For WSe2 (P6_3/mmc), the ionisation energy depends on the number of layers. The aim is to find the setting that gives 5.218 eV within a tolerance of 0.010 eV, and rVV10 calculations in Quantum ESPRESSO are used for this. Calculations can be carried out at the following settings only: 1, 2, 3 and 5 layers.

A first run is made at 3 layers, and a value of 5.036 eV is obtained.

As the result lies too low and one run gives no direction, a second calculation is carried out at 1 layer. It yields 5.220 eV.

The value of 5.220 eV at 1 layer is close enough to 5.218 eV, so no further runs are required.